Finding the pressure that gives Be (hcp) the desired volume per atom

The aim here is to find the pressure at which the volume per atom of Be (hcp) reaches 7.281 Å³ within 0.030 Å³, using PBE+D3 calculations in VASP. Runs are available at 0, 2.5, 5 and 10 GPa and at no other settings, which means the setting in question can only be one of these.

The search begins at 0 GPa, where the result is 7.572 Å³. It is known that pressure lowers the volume per atom. With the current value too high, this pointed the search toward 2.5 GPa, and the run there gave 7.431 Å³. A linear estimate from the last two results places the target near 5.2 GPa. The closest setting available is 5 GPa, where the value is 7.301 Å³. Since the value is within the tolerance, the search ends at this run, having used three runs in total.